### Al2Se3 (R3): dependence of the density on biaxial strain in the (0001) plane

Target: a density of 3.93 g/cm³ (tolerance 0.01 g/cm³) for Al2Se3 (R3), adjusted through the biaxial strain in the (0001) plane. Method: PBE+D4, CP2K 2026.2. The computed settings are restricted to 0, +0.75, +1.5 and +2.25 %.

A first run was made at 0 %. It gives 3.97 g/cm³. The result is too high. The side of the next step is fixed by the fact that stretching a crystal usually lowers its density, and the run at +1.5 % gave 3.88 g/cm³. From a straight line through the previous two runs, the target is expected at about +0.67 %. The next run was therefore made at +0.75 % and gives 3.93 g/cm³. The deviation from the target of 3.93 g/cm³ is within the tolerance, and the search ends after three runs.